We look for the pressure that brings the minimum direct gap of RbIn2AgBr8 (P-1) to 0.92 eV, to within 0.01 eV, with PBEsol calculations run in VASP 6.6.1. Only 0, 1, 2 and 4 GPa are available as settings for the runs.

At 2 GPa, the first result is 0.84 eV. Too low. With a single point the direction is unknown, so we try 4 GPa, which gives 0.92 eV. The result is close enough to 0.92 eV, and the search ends here.